# Screening crystals of space group C2/m for a target band gap

To find a band gap of 6.4 eV within 0.2 eV among 9 crystals of space group C2/m, candidates are calculated one at a time with HSEsol in VASP 6.6.1. Structural relaxation was carried out beforehand with PBEsol. For all candidates, the mean atomic mass is known beforehand and listed below.

| candidate | mean atomic mass (u) |
|---|---|
| Li2HF | 8.5 |
| Ti3GeO8 | 28.7 |
| Pb2TeS | 143.5 |
| TiNb2VSe8 | 76.4 |
| Al3Cu2AgO6 | 34.3 |
| ScInCu2O4 | 43.9 |
| Ru3OsP8 | 61.8 |
| YSc6InN8 | 36.6 |
| Al2O3 | 20.4 |

Among crystals of space group C2/m, a higher mean atomic mass has mostly gone with a smaller band gap in earlier results. The choice is guided by this.

We start with Pb2TeS, whose band gap comes out as 0.8 eV. A lower mean atomic mass should raise the result, so YSc6InN8 (36.6 u) is calculated next, giving 1.3 eV. The value falls short of the target, so Al2O3, with a lower mean atomic mass of 20.4 u, comes next and gives 6.4 eV. This is the crystal sought, and the search ends.